At which shear strain between [0001] and [11-20] does the minimum direct gap of BaTiO3 (R3m) reach 2.911 eV, within 0.020 eV? Calculations with PBE in CP2K are used to find out. For this, the options are 0, +1.5, +3 and +4.5 %, with nothing outside that list.

We start at 0 %, which gives 3.034 eV.
Run one used an extreme setting, and its value was too high. That leaves settings on one side only, and +3 % comes next, giving 2.967 eV.
By a linear estimate from the last two points, the target sits at about +5.5 %. The run at +4.5 %, the closest available, gives 2.870 eV.
None of the available settings works. Results for +3 % and +4.5 % lie on either side of 2.911 eV, and there is no setting in between. Of the two, +4.5 % is closer at 2.870 eV, and a straight-line estimate reaches 2.911 eV at about +3.9 %.